The mean nearest-neighbour distance of 12 crystals that contain niobium is calculated one by one with vdW-DF in SIESTA until one comes to 2.47 Å within 0.03 Å. The candidates and their mean atomic masses, known in advance:

| candidate | structure | mean atomic mass (u) |
|---|---|---|
| Nb4Mo2C3N3 | P3m1 | 53.46 |
| NbVN2 | Pmm2 | 42.97 |
| Ta2NbCN2 | Cm | 82.47 |
| Hf2NbWO8 | Pm | 63.48 |
| TiNbO4 | Pmn2_1 | 34.13 |
| Nb3Se4 | P6_3/m | 84.94 |
| Ta3NbO10 | Cm | 56.84 |
| Nb3W4Mo | Cmm2 | 138.75 |
| NbO2 | rutile | 41.63 |
| TiNbAl2Ru4 | P4/mmm | 74.88 |
| NbWS4 | P-6m2 | 67.50 |
| TiNbCN | R3m | 41.70 |

Within crystals that contain niobium, earlier data link a higher mean atomic mass with a larger mean nearest-neighbour distance in most cases. This guides the choice, and the rule is not applied beyond crystals that contain niobium.

A first calculation for Nb3Se4 yields 2.66 Å. The next candidate, NbWS4, has a lower mean atomic mass of 67.50 u and gives 2.48 Å. With this result the crystal meets the target of 2.47 Å, after two runs in all.